Using PBE+D3(BJ) in VASP, runs at several settings of the pressure are made until the density of Cu2PI (P-6m2) lies within 0.030 g/cm³ of 5.758 g/cm³. The available settings are limited to 0, 1.5, 3 and 6 GPa.

The first run, at 0 GPa, gives 5.414 g/cm³. The value so far is too low. Since pressure raises the density, the next setting is 3 GPa, which gives 5.753 g/cm³. With this result inside the tolerance, the search is complete after two runs.